## Search among crystals of three elements for a prescribed bulk modulus

Target: a bulk modulus of 45.71 GPa within 6.00 GPa, among 17 crystals of three elements. Each candidate was calculated individually with PET-OMat-S using UPET 0.3.1. Earlier calculations give the following values of the mean nearest-neighbour distance for the candidates.

| candidate | structure | mean nearest-neighbour distance (Å) |
|---|---|---|
| NbV3O8 | P2/m | 1.9319 |
| Fe2SiGe | P-6m2 | 2.4085 |
| Y2Se2S | P-6m2 | 2.7751 |
| AlCuPd2 | I4/mmm | 2.6438 |
| CeCuBi | half-Heusler | 2.9345 |
| Sn2TeSe | R-3m | 3.0966 |
| WMoO6 | Fm-3m | 1.9105 |
| In2Ni3Sn2 | C2/m | 2.6180 |
| AlMoN2 | P3m1 | 1.9161 |
| HfVNi4 | Pmmn | 2.4908 |
| TiGa5Fe2 | I4/mmm | 2.6121 |
| SrGaSi | Pmma | 2.7118 |
| Si4GeC3 | P-4m2 | 1.9704 |
| CoAuSi2 | Pmc2_1 | 2.3338 |
| VAlSb | P3_112 | 2.7487 |
| SrAl3Ga | Cmmm | 2.7851 |
| TaIrO4 | Pmmm | 2.0088 |

For crystals of three elements, earlier results indicate that the bulk modulus tends to be lower when the mean nearest-neighbour distance is larger. This was used to select the next candidate.

Starting with CoAuSi2, the bulk modulus comes out as 137.43 GPa. This is above the target, so a crystal with a larger mean nearest-neighbour distance was chosen next: CeCuBi, whose mean nearest-neighbour distance is 2.9345 Å. It gives 62.87 GPa. Linear estimate: a mean nearest-neighbour distance of about 3.0728 Å. Nearest remaining candidate: Sn2TeSe, with 3.0966 Å. Result: 43.05 GPa. With this result within the tolerance, the search is complete. It required three runs.